Task for In2Ni4CuAg (Pm): tune the share of Ni replaced by Pd until the mean nearest-neighbour distance hits 2.7338 Å, within 0.0090 Å. All runs use PBEsol in the unnamed code. We can run the calculations only at 0, 37.5, 62.5, 75 and 100 %.

We start at 75 % and get 2.6872 Å.
Below target, direction unknown. Second run at 37.5 %: 2.6240 Å.
After a step the wrong way, we try the other side at 100 %, which gives 2.7341 Å.
The value is close enough to 2.7338 Å, so the search closes after three runs.
We interpolate between runs and find that exactly 2.7338 Å corresponds to about 99.8 %.

Below, every run from this note appears in the order of execution.

```
share replaced (%)  mean nearest-neighbour distance (Å)
75                                               2.6872
37.5                                             2.6240
100                                              2.7341
```